The task is to find the biaxial strain in the (110) plane at which SiC (zinc blende) has a band gap of 1.29 eV, to within 0.01 eV. I use RPBE in VASP for the runs. Runs are possible at 0, +1.5, +3 and +4.5 %, and at no settings outside this list.

Starting at 0 %, I get 1.39 eV. Because the first run, at the end of the range, gave a value that was too high, I could only move in one direction. I chose +3 % and obtained 1.19 eV. A linear estimate from the last two runs puts the target near +1.5 %, so I run at +1.5 %, the closest setting available. It gives 1.29 eV. With that, the target is met and no further runs are needed.